This search concerns Si9SnC2 (P3). We want its strain normal to the plane to come to −0.437 %, within 0.100 %, by choosing the biaxial strain in the (0001) plane. Each setting is calculated with PET-OMAD-S in UPET. Settings in between cannot be run. The allowed settings are -2, -1, +1 and +2 %.

We start at −2 %. The result is 0.986 %. The result so far is too high. We know that a crystal that is stretched in a plane usually gets thinner across it. So the next run uses +1 %. It gives −0.469 %.

The result agrees with −0.437 % within the tolerance. The search ends after two runs. Interpolation gives a finer answer. Exactly −0.437 % would need about +0.93 %.